At which biaxial strain in the (0001) plane does the minimum direct gap of ZnTe (wurtzite) reach 1.274 eV, within 0.003 eV? I answered this with PBEsol calculations in VASP. I have -1.2, 0, +1.2 and +2.4 % to choose from when setting up runs, and nothing in between.

I began with +2.4 % and got 1.094 eV. The next run uses +1.2 % and gives 1.230 eV. I chose it because the first run, made at the extreme setting, gave a result that was too low, so only settings on one side were left.

Still short of the target in the same direction. At 0 % the result is 1.266 eV. Not far enough yet, so the next run is further along at -1.2 %, which gives 1.280 eV. No available setting hits the target. The results for -1.2 % and 0 % bracket 1.274 eV, yet both miss the tolerance. I note -1.2 % as the closest, at 1.280 eV, and a linear interpolation puts the target at roughly -0.7 %.